**Locating the share of Ge replaced by Si at which BaGeO3 (P2_12_12_1) attains a target band gap**

For BaGeO3 (P2_12_12_1), we seek the share of Ge replaced by Si that yields a band gap of 7.573 eV to within 0.050 eV, by means of r2SCAN0 calculations in VASP 6.6.1. The calculations employ structures relaxed in advance with PBEsol. The search is restricted to the discrete settings 0, 25, 50, 75 and 100 %.

A first run is performed at 75 % and gives 7.069 eV. The value so far is below the target. To establish the direction of change, a second run is made at 50 %, returning 6.866 eV. As the last step went the wrong way, a run on the other side, at 100 %, is made. This yields 7.558 eV. As this matches 7.573 eV within the tolerance, the procedure is complete after three runs.